The biaxial strain in the (0001) plane required for a given band gap of ScAl2BiO6 (R3)

This entry determines the biaxial strain in the (0001) plane at which ScAl2BiO6 (R3) attains a band gap of 3.29 eV, within a tolerance of 0.01 eV. The calculations use r2SCAN and were run in VASP. It should be understood that results can be obtained solely at 0, +1, +2 and +3 %.

A first calculation at 0 % yields 3.46 eV.
The next run uses +2 % and gives 3.35 eV. It was chosen because the first run, at a setting at one end of the range, had given a value that was too high, which left only settings on one side.
A linear estimate from the last two results places the target near +3.1 %. The run is therefore made at +3 %, the closest setting available, and yields 3.30 eV.
This result agrees with the target of 3.29 eV within the tolerance, and the search ends after three runs.